The question here is at which biaxial strain in the (001) plane the band gap of BaLaPbPO6 (F-43m) reaches 4.330 eV, within 0.010 eV. We answer it with HSE06@PBE calculations in GPAW. We started from structures that had been relaxed with PBEsol. The settings available for a run are 0, +1, +2 and +3 %, and nothing in between.

The first run, at 0 %, gives 4.477 eV.

With the first run at the end of the range already too high, every remaining candidate lies on one side. The workflow picks +2 % and obtains 4.331 eV. Since the value is within the tolerance, the workflow stops at this point.